### Finding the strain along [11-20] under uniaxial stress that gives a target uniaxial stress for CaMg2Sb2 (P-3m1)

The aim is the strain along [11-20] under uniaxial stress at which CaMg2Sb2 (P-3m1) has a uniaxial stress of 0.4 GPa (tolerance 0.1 GPa). Runs were done with PBE in VASP. The setting can only take the values -1, -0.5, +0.5 and +1 %.

Starting at +1 % gives 0.6 GPa. The last value is too high, and more stretching needs more tensile stress. The next setting is therefore +0.5 %, with a result of 0.3 GPa. That is within the tolerance of the target, so the search stops here after two runs.